Which biaxial strain in the (0001) plane gives Al4In2PN5 (P3m1) an in-plane stress of -3.002 GPa, within 0.300 GPa? We address this with PET-MAD-S 1.6 calculations in UPET 0.3.1. Calculations are available only at -1, -0.5, +0.5 and +1 %.

At -0.5 %, the first calculation yields -1.411 GPa. The current result is too high. It is known that more stretching needs more tensile stress. This points to -1 %, which yields -2.872 GPa. This agrees with the target within the tolerance, and the search ends.